**Screening crystals of space group R3m for a target transverse speed of sound**

Which of 9 crystals of space group R3m has a transverse speed of sound of 3.092 km/s, to within 0.060 km/s? To answer this, candidates are calculated one after another with PET-OMat-S in UPET. Values of the mean nearest-neighbour distance from earlier calculations are listed below for all candidates.

\begin{tabular}{lr}
\hline
candidate & mean nearest-neighbour distance (Å) \\
\hline
ZnCdTe2 & 2.73 \\
GaIn2B2P5 & 2.18 \\
Cd5Te2S3 & 2.63 \\
Al3Ga4Sb7 & 2.69 \\
Be5Hg2TeS6 & 2.21 \\
Mg4Cd4Se3S5 & 2.54 \\
CoNiMoSi3 & 2.34 \\
TaGeC2 & 2.04 \\
LiGaTe2 & 2.63 \\
\hline
\end{tabular}

Since earlier results for crystals of space group R3m show a lower transverse speed of sound mostly where the mean nearest-neighbour distance is larger, the candidates are chosen with this in view.

The search begins with Al3Ga4Sb7, which gives 2.454 km/s. As the result falls short of the target, the next candidate should have a smaller mean nearest-neighbour distance. Mg4Cd4Se3S5, at 2.54 Å, is chosen and yields 2.111 km/s. For Mg4Cd4Se3S5 the result departs from the target rather than approaching it. The mean nearest-neighbour distance therefore cannot be the sole guide, and further candidates are examined. Since the result is too low, the search moves to a smaller mean nearest-neighbour distance. The candidate GaIn2B2P5, whose mean nearest-neighbour distance is 2.18 Å, gives 3.094 km/s. The search among the crystals is therefore complete, with this crystal meeting the target of 3.092 km/s.